Which of the crystals that contain silicon has the effective electron mass we want?

We search 9 crystals that contain silicon for one with an effective electron mass of 0.32 mₑ, allowing 0.01 mₑ either way. Each candidate is calculated on its own, with HISS in the unnamed code.

Each candidate's band gap is known from earlier calculations, as shown in this table:

\begin{tabular}{lr}
\hline
candidate & band gap (eV) \\
\hline
MgAg2SiSe4 (I-42m) & 2.28 \\
Cu2HgSiS4 (I-42m) & 2.25 \\
MgBeSi2As4 (I-4) & 2.06 \\
SiGeSn2O8 (I-4m2) & 5.17 \\
MgCu2SiSe4 (I-42m) & 2.62 \\
Ti2SiGeO8 (I-4m2) & 5.27 \\
Cu2HgSiSe2S2 (Fmm2) & 1.91 \\
SiPb2O4 (I4/mmm) & 2.56 \\
HfZn2SiO6 (R3) & 6.56 \\
\hline
\end{tabular}

Earlier results tell us something useful about crystals that contain silicon: when the band gap is larger, the effective electron mass is mostly larger as well. This guides which candidate we pick. The first candidate is Cu2HgSiS4, which gives 0.24 mₑ. The value is below the target. We move to a larger band gap and pick MgAg2SiSe4, with 2.28 eV, which gives 0.19 mₑ. The result for MgAg2SiSe4 moved away from the target, against the rule of thumb. So the band gap does not decide everything here, and we carry on with the search. We are below the target, which points to a larger band gap. The next candidate is SiPb2O4, with a band gap of 2.56 eV, and it gives 0.32 mₑ. This is the one we were after, with the target of 0.32 mₑ met, and the search ends after three runs.